The aim here is to find the strain along [111] under uniaxial stress for which BAs (zinc blende) has a band gap of 1.68 eV, within 0.01 eV, using HSE06@PBE calculations in GPAW. The calculations start from structures that had been relaxed with PBEsol. Runs are limited to 0, +1.5, +3 and +4.5 %, and no intermediate settings are available.

A first calculation is made at 0 % and gives 1.83 eV. At the extreme setting used first, the value was too high. Settings on one side are therefore the only ones left, and +3 % was tried next. It gave 1.74 eV. A linear estimate from the last two results places the target near +5.0 %. We therefore run at +4.5 %, the closest available setting, and obtain 1.67 eV. The target value is thus reached within the tolerance, and the search ends at this point.

The following table collects all of these runs in the sequence in which they were performed.

```
strain (%),band gap (eV)
0,1.83
3,1.74
4.5,1.67
```